**How the pressure must be set to reach the wanted change in volume per atom in PbSe (rock salt)**

Task: determine the pressure for which the change in volume per atom of PbSe (rock salt) equals -8.7 % to within 0.4 %, using PBEsol calculations in VASP. We may carry out runs at 2, 4, 6 and 8 GPa and at no intermediate or additional settings.

A first calculation at 4 GPa yields -6.5 %.

Too high, but the direction cannot be judged from one point. A second run at 8 GPa gives -11.1 %.

A straight line through the last two runs reaches the target at about 5.9 GPa. The nearest available setting is 6 GPa, which gives -8.9 %.

This falls within the tolerance, which ends the search.